### The mean nearest-neighbour distance of SiGeO4 (Cmmm) as a function of strain along [001] under uniaxial stress

For SiGeO4 (Cmmm), we seek the strain along [001] under uniaxial stress giving a mean nearest-neighbour distance of 1.813 Å, with a tolerance of 0.001 Å, from PET-OMAD-S calculations carried out in UPET 0.3.1. Calculations are available only at -1.5, 0, +1.5 and +3 %.

A first run at −1.5 % returns 1.803 Å. The value so far is too low. Since stretching a crystal usually moves its atoms apart, the next run used 0 %, which gave 1.808 Å. Drawing a straight line through the last two results gives about +1.5 % for the target. At +1.5 %, the nearest setting available, the result is 1.810 Å. From the last two runs, a linear estimate puts the target at about +3.7 %. The closest available setting is +3 %, which gives 1.812 Å. With this, the search for 1.813 Å is complete after four runs.